# Controlling the mean nearest-neighbour distance of NbSeS (single layer) by strain along the line at right angles to a shortest lattice vector under uniaxial stress

Calculations with r2SCAN in the unnamed code serve to find the strain along the line at right angles to a shortest lattice vector under uniaxial stress that brings the mean nearest-neighbour distance of NbSeS (single layer) to 2.5097 Å, to within 0.0006 Å. Calculations are available only at -1.5, -0.75, 0, +0.75 and +1.5 %, so the answer must be chosen from these settings.

The first run, at +1.5 %, gives 2.5204 Å. It is known that stretching a crystal usually moves its atoms apart. The present value is too high, so the search moves to +0.75 % and obtains 2.5202 Å. The last step went the right way but not far enough, so the next run goes further, to -0.75 %. It gives 2.5145 Å. A linear estimate places the target at about -2.01 %. At -1.5 %, the nearest available setting, the result is 2.5093 Å. With this result inside the tolerance, the search stops.